At which pressure does the maximum zone-centre phonon frequency without LO shift of Si5Ge (Imm2) reach 543 cm⁻¹, within 2 cm⁻¹? Calculations with PBEsol in GPAW 26.7.0 answer this. The available settings are limited to 0, 2, 4, 6 and 8 GPa.

The search starts at 2 GPa, which gives 512 cm⁻¹. The value is below the target. To find the direction, a second run is made at 6 GPa, giving 534 cm⁻¹. By a straight line through the two latest values, the target lies at about 7.6 GPa. At 8 GPa, the nearest setting, the result is 544 cm⁻¹. The target of 543 cm⁻¹ is met within the tolerance, and the search is complete.

All runs are listed below in the order in which they were carried out.

```
pressure (GPa),"max. phonon at Γ, no LO shift (cm⁻¹)"
2,512
6,534
8,544
```